We look for the biaxial strain in the (001) plane that gives Al5Sb3Te3 (Pmm2) a mean nearest-neighbour distance of 2.630 Å, within 0.001 Å. Each run is a PBEsol calculation in VASP. The available settings are 0, +0.5, +1 and +1.5 %. No other values can be used.

Run 1 is at 0 %. We get 2.628 Å.

The current value is too low. Because stretching a crystal usually moves its atoms apart, the next setting is +0.5 %. This run gives 2.631 Å.

We are close enough to 2.630 Å now, so we stop. In total we made two runs.

If we interpolate between the runs, we get exactly 2.630 Å at about +0.333 %.